The task is to pick from 14 crystals that contain yttrium the one whose band gap is 1.1 eV, to within 0.2 eV. Each candidate in turn is calculated with vdW-DF-C09, using SIESTA.

From earlier calculations, the candidates have these formation energies:

| candidate | formation energy (eV/atom) |
|---|---|
| Y3Sc3FeSb2 (Amm2) | -0.632 |
| YAl3PN3 (Cm) | -1.392 |
| KYNb2O6 (I-42m) | -2.965 |
| YIO (P4/nmm) | -3.167 |
| CsYSe2 (R-3m) | -1.965 |
| YAl3P3N (Cm) | -0.935 |
| YAl3P4 (Cm) | -0.615 |
| LaYO3 (P2_1/m) | -3.750 |
| YZrHf2 (P-6m2) | 0.079 |
| Y2ScAlO6 (R-3) | -3.735 |
| LuYGa2In4 (Pmm2) | -0.450 |
| YIn2N3 (Immm) | -0.796 |
| Y2Sc3N5 (R-3m) | -2.329 |
| YHfNi4 (F-43m) | -0.431 |

In crystals that contain yttrium, a higher formation energy tends to come with a smaller band gap. Earlier results show this, and it steers the next pick.

The first candidate is LaYO3. Its band gap comes out as 3.9 eV.

This lies above the target. We move to a higher formation energy and pick YAl3P3N (-0.935 eV/atom). It gives 1.1 eV.

That matches the target of 1.1 eV. The search ends here.